The aim is to find which of 10 sheets that contain zirconium has an energy above the bulk of 0.466 J/m², within 0.005 J/m². The energy above the bulk is calculated for one candidate at a time with MACE-MPA-0+D3(BJ) in MACE 0.3.16.

For each candidate, the mean nearest-neighbour distance is already known from earlier calculations and is shown in the table.

| candidate | form | mean nearest-neighbour distance (Å) |
|---|---|---|
| Zr2Hf3S10 | single layer | 2.54 |
| CeZrS2O2 | single layer | 2.37 |
| ZrPbS2F2 | 3 layers | 2.51 |
| ZrHfN2Cl2 | 3 layers | 2.34 |
| ZrSe2 | 4 layers | 2.69 |
| ZrHf2S6 | single layer | 2.54 |
| Zr3Se2S4 | 2 layers | 2.58 |
| ZrHf2Ti2S10 | 2 layers | 2.46 |
| ZrTiSn2S8 | single layer | 2.50 |
| ZrTiP2Cl2 | 2 layers | 2.50 |

Earlier results for sheets that contain zirconium show that those with a larger mean nearest-neighbour distance mostly have a higher energy above the bulk. This was used to guide the choice. The first candidate is CeZrS2O2, with an energy above the bulk of 0.293 J/m². The value is below the target, and ZrHf2Ti2S10, with a larger mean nearest-neighbour distance of 2.46 Å, is tried next. It gives 0.410 J/m². Since the value is too low, the next candidate should have a larger mean nearest-neighbour distance. ZrTiSn2S8 (2.50 Å) is chosen and gives 0.465 J/m². This is the crystal being searched for, and the search ends after three runs.